We look for a crystal among 12 crystals of space group P-3m1 whose elastic constant C44 is 99.03 GPa, to within 6.00 GPa. Candidates are calculated one by one with PET-OMat-S in UPET 0.3.1. The mean nearest-neighbour distance of each candidate is known from earlier calculations and is listed below.

```
candidate    mean nearest-neighbour distance (Å)
ZrTaAlC                                   2.3967
Ni6Cu2PdSn3                               2.5498
NbMnP2                                    2.4079
GaAuTe2                                   2.9291
Co6Cu                                     2.4547
Hf8Al4CN3                                 2.4263
NbMnBi2                                   2.8625
LaMg2Ge2                                  2.8314
Nb2GaAsS4                                 2.5162
NbMnAs2                                   2.5330
NbMnSb2                                   2.7174
VCr2N3                                    2.0468
```

The choice is guided by what earlier results show for crystals of space group P-3m1: where the mean nearest-neighbour distance is larger, the elastic constant C44 is mostly lower. Starting with Co6Cu, we obtain 67.46 GPa. Since the value falls short of the target, NbMnP2 was taken next because of its smaller mean nearest-neighbour distance of 2.4079 Å. The result is 169.19 GPa. The result lies above the target, so the search moves to a larger mean nearest-neighbour distance. Hf8Al4CN3, at 2.4263 Å, gives 102.51 GPa. Hf8Al4CN3 meets the target with 102.51 GPa. The search took three runs.